Goal: a bulk modulus of 82.0 GPa, within 7.0 GPa, among 12 crystals that contain niobium. Candidates are run singly with PET-OMat-S in UPET 0.3.1.

Earlier calculations give the formation energy for each candidate:

| candidate | structure | formation energy (eV/atom) |
|---|---|---|
| Ta4NbC5 | R-3m | -0.6178 |
| Ta2NbCN2 | P3m1 | -0.9200 |
| Nb3Sb | Pm-3n | -0.2559 |
| TiNbN2 | P-6m2 | -1.3445 |
| TaNb3As2N2 | Pmm2 | -0.5774 |
| Nb2C | CdI2 type | -0.5045 |
| TaNbGa6 | Cmme | -0.2278 |
| Nb2AsP | Imm2 | -0.8183 |
| NbInS4 | R-3m | -0.4792 |
| Nb7Ru | I4/mmm | -0.1141 |
| TaNb2V3N6 | Pm | -1.1495 |
| MgNbPt2 | P4/mmm | -0.7316 |

For crystals that contain niobium, earlier results link a higher formation energy to a lower bulk modulus in most cases. This trend guides which candidate comes next. The search starts with MgNbPt2: bulk modulus is 157.9 GPa. To bring the value down, NbInS4 (formation energy -0.4792 eV/atom, so higher) is tried: 77.5 GPa. The result lies within the tolerance, so the search stops at this crystal.